# In2Ge2O7 (C2/m): reaching a target lattice parameter c by varying the share of Ge replaced by Si

Using the unnamed code with r2SCAN, we search for the share of Ge replaced by Si at which the lattice parameter c of In2Ge2O7 (C2/m) equals 4.902 Å to within 0.003 Å. The settings open to us are limited to 0, 10, 16.67 and 25 %, so only these can be considered.

We start with 25 % and obtain 4.880 Å. Since the first run sat at an extreme setting and gave too low a value, only one direction is left to search. The next run used 16.67 %. It gave 4.904 Å. The result is within the tolerance of the target value, so no further runs are needed. In total the search took two runs.